At which pressure does the lattice parameter a of In4GeC2 (R3m) come to 3.5358 Å, within 0.0080 Å? We answer this with calculations using rev-vdW-DF2 in VASP 6.6.1. The setup permits runs at 0, 2, 4 and 8 GPa. No intermediate or further settings enter the calculation.

The first run, at 0 GPa, gives 3.5794 Å. So far the value is too high. We know that pressure usually shortens the lattice parameters. The next run therefore uses 4 GPa and returns 3.4957 Å. A straight line through the last two runs reaches the target at about 2.1 GPa. The nearest available setting is 2 GPa, and it gives 3.5351 Å. The result meets the target of 3.5358 Å within the tolerance, so the search stops here.